BN (wurtzite): finding the biaxial strain in the (0001) plane that gives a chosen volume per atom

For BN (wurtzite) I wanted the biaxial strain in the (0001) plane at which the volume per atom reaches 6.192 Å³, within 0.020 Å³. I searched for it with PBE calculations in Quantum ESPRESSO. Runs can be done at 0, +1, +2 and +3 % and at no other setting.

I started at 0 %, which gave 5.952 Å³. The value so far is too low. Since stretching a crystal usually gives it more volume, I moved to +1 %, which gave 6.065 Å³. Following a straight line through the last two runs leads to about +2.1 %. The nearest available setting, +2 %, gave 6.179 Å³. Since this lies within the tolerance, no further runs were needed. The search took three runs in total.